### Finding the biaxial strain in the (10-10) plane at which AlGa2As3 (P3m1) reaches a target volume per atom

To find the biaxial strain in the (10-10) plane that gives AlGa2As3 (P3m1) a volume per atom of 22.056 Å³ (within 0.040 Å³), I ran a series of PET-OMAD-S calculations in UPET. Of all the settings one might want, only -2.4, -1.6, -0.8 and 0 % can actually be computed.

Starting at -1.6 %, the calculation gives 22.301 Å³.
The value so far is too high. Since stretching a crystal usually gives it more volume, the next setting to try is -2.4 %, which gives 22.066 Å³.
That is within tolerance of the target, so the search stops here.